### The pressure at which AlGa3B2N6 (Cm) reaches a given volume per atom

Let us ask at what pressure the volume per atom of AlGa3B2N6 (Cm) equals 9.155 Å³, allowing a tolerance of 0.040 Å³. The answer comes from calculations with MACE-MPA-0, made in MACE 0.3.16. For this question the available settings are 0, 2.5, 5 and 10 GPa, and the answer must be drawn from among them.

The search starts at 5 GPa, where the calculation gives 9.251 Å³. The value so far is too high. Since pressure lowers the volume per atom, the next setting lies on the side that corrects this, and it is 10 GPa. It gives 9.037 Å³. Between the results for 5 GPa and 10 GPa, which are neighbours among the available settings, lies the target of 9.155 Å³. Neither result falls within the tolerance, so no setting satisfies the search. The nearer is 5 GPa, giving 9.251 Å³, and a straight line between the two results would reach the target at about 7.2 GPa.